We vary the thickness of a film with (010) faces for SrW2O6 (C2/m). The goal is a band gap of 2.541 eV, within 0.050 eV. The calculations use v2-sregTM in VASP. The structures used here come from an earlier relaxation with HSE06. The runs are limited to 4.4, 8.8, 13.2 and 17.6 Å.

We start at 17.6 Å. The result is 1.525 eV. The first run sits at one end of the available settings. Its value is too low. Settings on one side remain to be tried. Next comes 8.8 Å, with a result of 1.813 eV.

The direction was right, but the step was too small. The next run is at 4.4 Å. The result is 2.531 eV. The result agrees with 2.541 eV within the tolerance. The search ends after three runs.